Calculations with PBE in Quantum ESPRESSO are used to find the biaxial strain in its plane that brings the electron affinity of MoS2 (single layer) to 4.67 eV within 0.03 eV. Calculations are available only at the following settings: 0, +1.2, +2.4 and +3.6 %.

At 0 %, the initial run gives 4.27 eV.

The opening run was placed at the end of the range and returned a value below the target. This leaves candidate settings on one side only. The run at +1.2 % follows and yields 4.47 eV.

Drawing a straight line through the two most recent results gives an estimate of about +2.4 %. At +2.4 %, the nearest setting available, the value is 4.65 eV.

This is within the tolerance of the target, and the search ends.

All runs discussed in the preceding text are summarized in the table below, in order of execution.

```
strain (%)  electron affinity (eV)
0                             4.27
1.2                           4.47
2.4                           4.65
```